This brief seeks the pressure that brings the mean nearest-neighbour distance of TlBiS2 (R-3m) to 2.824 Å within 0.004 Å, using PBEsol in GPAW. Calculations are restricted to 0, 2, 4 and 6 GPa, with no values in between.

A first run at 0 GPa yields 2.902 Å.
The value so far is too high. Since pressure usually brings the atoms closer together, the next setting is 2 GPa, which gives 2.872 Å.
By a linear estimate the target lies at about 5.2 GPa. The nearest setting is 6 GPa, and it returns 2.824 Å.
That meets the target of 2.824 Å within the tolerance, and the search stops after three runs.